At which thickness of a film with (11-20) faces does the ionisation energy of MgSiN2 (R3m) reach 5.700 eV, within 0.020 eV? I answer this question with HSE06@PBE calculations in GPAW. The geometries were fixed in advance by a relaxation with PBEsol, and these calculations used them as they were. I can only run the calculation at the following settings: 4.6, 6.2, 7.7 and 9.2 Å.

At 4.6 Å the calculation gives 5.954 eV.

At the extreme setting I started from, the result was too high. With just one direction left open, 7.7 Å is next, and it gives 5.705 eV. This result lies within the tolerance of the target value, so no further run is needed.